**Matching a target elastic constant C11 within crystals of space group R3m**

The aim is to find, among 10 crystals of space group R3m, a crystal whose elastic constant C11 is within 7.0 GPa of 246.3 GPa. Each candidate is calculated in turn with PET-OMat-S in UPET.

Values of volume per atom for all candidates, taken from earlier calculations, are as follows.

```
candidate    volume per atom (Å³)
InHgPSe                      28.4
Li2VCo3O8                     9.5
Al4SbAsP2                    23.6
Cd5Hg2TeS6                   27.7
Na2Ta3MnO8                   13.0
Nb2Co9W                      11.9
GaInBiSb                     35.2
MgHg4Te2Se3                  32.5
ZrWSiN                       14.5
Sn4Te3S5                     28.3
```

Earlier results for crystals of space group R3m show that those with a larger volume per atom mostly have a lower elastic constant C11, which guides the choice.

We start with MgHg4Te2Se3, whose elastic constant C11 comes out as 61.9 GPa. Being too low, the result calls for a smaller volume per atom. ZrWSiN, with 14.5 Å³, gives 179.9 GPa. Since the result is too low, we turn to a smaller volume per atom and take Li2VCo3O8 (9.5 Å³). It gives 241.6 GPa. It is thus the crystal sought, identified after three runs.